Our question is simple to state: what thickness of a film with (100) faces brings the band gap of GaAlP2 (P-4m2) to 1.78 eV, to within 0.01 eV? Calculations with HSE06@PBE in GPAW will tell us. Before these calculations, the crystal structures had been relaxed with a different method, PBE. Runs are available at 5.8, 9.7, 13.6 and 17.5 Å and at no other settings.

A first calculation at 17.5 Å yields 1.87 eV. The value from the first run, made at the end of the range, is too high. The remaining settings all lie on one side, so 9.7 Å comes next. It yields 1.74 eV. Since 9.7 Å and 17.5 Å bracket the target, the next run goes in between, at 13.6 Å. The result is 1.77 eV. We are now close enough to the target of 1.78 eV, and the search is complete after three runs.